## The band gap of Ba2InSbSe5 (Cmc2_1) as a function of strain along [001] under uniaxial stress

At which strain along [001] under uniaxial stress does Ba2InSbSe5 (Cmc2_1) reach a band gap of 0.96 eV, within 0.01 eV? We answer this with TPSS calculations in VASP. All crystal structures used here come from an earlier relaxation with PBEsol. Runs can only be done at 0, +0.75, +1.5 and +2.25 %.

We start at 0 % and obtain 0.87 eV. Because the first run already sat at one end of the range and came out too low, the search can only move to one side. With +0.75 %, the result is 0.90 eV. The linear estimate from the last two runs is about +2.25 %. At +2.25 %, the nearest setting available, the result is 0.96 eV. Since this falls within the tolerance, no further run is needed.